Here it is shown how one of 14 crystals that contain gallium can be found with a formation energy within 0.04 eV/atom of −0.30 eV/atom. Each calculation is made with LDA in Quantum ESPRESSO and covers a single candidate. For all candidates, the mean atomic mass is known in advance. It is given in the table below.

```
candidate,structure,mean atomic mass (u)
Al4Ga4P3N5,I-42m,34.4
Ga5InBi3As3,P3m1,109.6
Al2Ga3P5,Cm,41.8
MnGaSn,P4/nmm,81.1
Ga2AsP,Pm,61.3
Al2Ga2In3P7,R3m,53.9
GaBP2,R3m,35.6
GaInAs2,P3m1,83.6
Al2GaIn3N6,P31m,46.0
Ga3PN2,Imm2,44.7
Sc3AlGaIn3N8,Cm,43.0
Nb3Al2GaN8,Pm,36.7
ScAl2GaO6,R3,26.5
AlGa2InAs4,Cm,72.6
```

Among crystals that contain gallium, a higher mean atomic mass has mostly been found together with a higher formation energy in earlier results. The search is guided by this rule. The search is started with Ga2AsP. Its formation energy comes out as −0.36 eV/atom. The value is too low. The next candidate is therefore AlGa2InAs4, whose mean atomic mass of 72.6 u is higher, and −0.30 eV/atom is found for it. The target, −0.30 eV/atom, is met within the tolerance, so the search ends with this crystal after two runs.